Which of 14 crystals of space group P-6m2 has a Fermi velocity of 5.92 ×10⁵ m/s, within 0.20 ×10⁵ m/s? The Fermi velocity is calculated with LDA in FLEUR MaX-R8.1, one candidate at a time. Relaxation of the structures had been done earlier, with PBEsol. Already available for every candidate is its mean atomic mass:

| candidate | mean atomic mass (u) |
|---|---|
| NbVC2 | 42 |
| HfVN2 | 64 |
| HfTiGe2 | 93 |
| Au2PdSn | 155 |
| Ag3Sb | 111 |
| Co3Rh | 70 |
| Au3Pd | 174 |
| TiNbC2 | 41 |
| Zn2AsI | 83 |
| ZrTiGe2 | 71 |
| TiVC2 | 31 |
| Ag3Pd | 108 |
| HfNbN2 | 75 |
| Co2GeP | 55 |

The mean atomic mass serves as a guide here, since earlier results for crystals of space group P-6m2 show that a higher mean atomic mass mostly comes with a higher Fermi velocity.

Starting with Au3Pd, the Fermi velocity comes out at 8.15 ×10⁵ m/s. The result is above the target. We move to a lower mean atomic mass and take Ag3Pd (108 u), which gives 8.74 ×10⁵ m/s. The result for Ag3Pd moved away from the target, against the rule of thumb, so the mean atomic mass is not all that matters. Since that is too high, HfVN2, with a lower mean atomic mass of 64 u, is next. Result: 3.34 ×10⁵ m/s. A straight line through the last two results gives a target mean atomic mass of about 85 u. Zn2AsI, at 83 u, is the closest one left and yields 5.86 ×10⁵ m/s. This is the crystal that was looked for. Total: four runs.